## Tuning the maximum atomic spin moment of NiPS3 (single layer) through the share of S replaced by Se

Which share of S replaced by Se brings the maximum atomic spin moment of NiPS3 (single layer) to 1.128 μB, give or take 0.010 μB? The answer comes from PBE calculations in VASP. Results are available for 0, 33.3, 66.7, 83.3 and 100 %, and nowhere in between.

Starting at 0 % gives a value of 1.230 μB.

A first run at the edge of the range gave a value that was too high. Because settings remain on one side only, 33.3 % is tried next. It gives 1.182 μB.

A straight line through the last two runs reaches the target at about 71 %. The nearest available setting is 66.7 %, which gives 1.121 μB.

This is within the tolerance, so the search ends here.

The table below lists every run described above, in the order in which they were made.

| share replaced (%) | max. spin moment of an atom (μB) |
|---|---|
| 0 | 1.230 |
| 33.3 | 1.182 |
| 66.7 | 1.121 |